Our goal is an ionisation energy of 4.516 eV, within 0.100 eV, among 15 films that contain silicon. We compute the ionisation energy of one candidate after another with PBE in Quantum ESPRESSO. From earlier calculations, each candidate has the following band gap:

\begin{tabular}{lrrr}
\hline
candidate & crystal structure & film & band gap (eV) \\
\hline
SiS2(110) & I-42d & 8.0 Å & 2.366 \\
Si4H(111) & – & 13 Å, H-capped, H at the surface & 1.009 \\
SiGeSn2(110) & C2/m & 12.2 Å, H-capped & 0.767 \\
SiGeSn(010) & Cm & 6.3 Å, H-capped & 1.283 \\
Si2GeC(100) & Pmn2\_1 & 3.4 Å & 0.805 \\
Si5Ge2C(100) & I-4 & 10.5 Å & 0.440 \\
K2SiBrF5(110) & – & 12 Å, Br at the surface & 1.615 \\
SiGe3(10-10) & P6\_3mc & 7.0 Å, H-capped & 1.029 \\
LiSiNO(100) & Pca2\_1 & 7.9 Å & 3.518 \\
ZnSiN2(11-20) & R-3m & 7.1 Å & 0.214 \\
Si5PbC6(10-10) & P31m & 14.4 Å & 1.573 \\
SiGeN2O(100) & P2\_1 & 14.5 Å & 2.896 \\
Si4Ge(100) & C2/m & 11.3 Å, H-capped & 1.139 \\
Si2GeSn3(010) & Imm2 & 8.6 Å, H-capped & 0.185 \\
Si5C(11-20) & P3m1 & 3.6 Å & 0.641 \\
\hline
\end{tabular}

Earlier results on films that contain silicon point to a trend: where the band gap is larger, the ionisation energy is mostly higher. This trend guides the choice. For Si5PbC6(10-10), our first candidate, the ionisation energy is 5.877 eV. That is too high, so we turn to a crystal with a smaller band gap: Si2GeSn3(010), with 0.185 eV. It gives 4.255 eV. We fit a straight line to the last two results and read off a band gap of about 0.408 eV. Next is Si5Ge2C(100), whose band gap of 0.440 eV is closest. It gives 4.829 eV. A linear estimate from the last two results points to a band gap of about 0.301 eV. We take ZnSiN2(11-20), at 0.214 eV the closest remaining candidate, and obtain 4.577 eV. This is the crystal we are looking for, so the search stops here.